Screening of crystals that contain aluminium for a target bulk modulus

Target: a bulk modulus of 205.89 GPa, within 7.00 GPa, among 11 crystals that contain aluminium. Each candidate is calculated separately with r2SCAN in VASP 6.6.1. Values of the formation energy from earlier calculations are given for each candidate in the table below.

```
candidate    structure  formation energy (eV/atom)
Al4GaAs3P2       I-4m2                       -0.62
Al3GaBiAs3         R3m                       -0.37
ScAlGaN3          P3m1                       -1.24
AlIn4As5         I-4m2                       -0.43
AlIr         CsCl type                       -1.06
AlNi              R-3m                       -0.42
NbAlO4            P2/c                       -3.14
TaNbAl6           Cmmm                       -0.43
Al4CSN2          I-42m                       -1.08
AlGa2In3Sb6       P31m                       -0.21
Al3InP4          P-43m                       -0.64
```

Trend for crystals that contain aluminium from earlier results: higher formation energy, mostly lower bulk modulus. The search follows this trend. Run 1: AlIr, bulk modulus 254.04 GPa. Too high. Moving to a higher formation energy, Al4GaAs3P2 (-0.62 eV/atom) is calculated next and gives 81.55 GPa. This is too low, so a crystal with a lower formation energy is next: Al3InP4, with a formation energy of -0.64 eV/atom. It gives 85.10 GPa. Search ended without a match. From the results obtained and the search rule, the wanted crystal should have a formation energy between -1.06 eV/atom and -0.64 eV/atom. No untried candidate falls in this interval. Closest result: AlIr, with 254.04 GPa.